At which biaxial strain in the (0001) plane does Ge3C (P3m1) attain a density of 5.378 g/cm³, within 0.010 g/cm³? PBE calculations in GPAW 26.7.0 address this. The accessible settings are limited to -1.6, -0.8, 0, +0.8 and +1.6 %.

At +0.8 %, the initial calculation yields 5.304 g/cm³.

At this stage the result is too low. It is known that stretching a crystal usually lowers its density. The search therefore moves to 0 %, which yields 5.377 g/cm³. Since this matches the target of 5.378 g/cm³ within the tolerance, no further runs are needed.